# A wanted minimum direct gap among crystals that contain thallium

The search covers 9 crystals that contain thallium. Goal: a minimum direct gap of 2.03 eV, within 0.10 eV. Each candidate is run separately with G0W0@PBE in ABINIT. Before these calculations, all structures had been relaxed with PBE.

Candidates with their known mean atomic mass:

```
candidate,mean atomic mass (u)
Tl2BrCl (P4/mmm),131
TlCl (zinc blende),120
KTlI2 (P4/mmm),124
CsTlBr2 (P-3m1),124
CsTlI2 (P-3m1),148
TlPbI3 (cubic perovskite),158
TlClO4 (F-43m),51
CsTlI2 (P4/mmm),148
CsTlCl2 (P-3m1),102
```

The choice rests on earlier results for crystals that contain thallium. There, the minimum direct gap is mostly smaller where the mean atomic mass is higher.

The first candidate is TlCl. Its minimum direct gap comes out as 5.31 eV. The last result is above the target, so the search moves to a higher mean atomic mass. TlPbI3, with 158 u, gives 2.06 eV. Done in two runs: this crystal is the one that was looked for.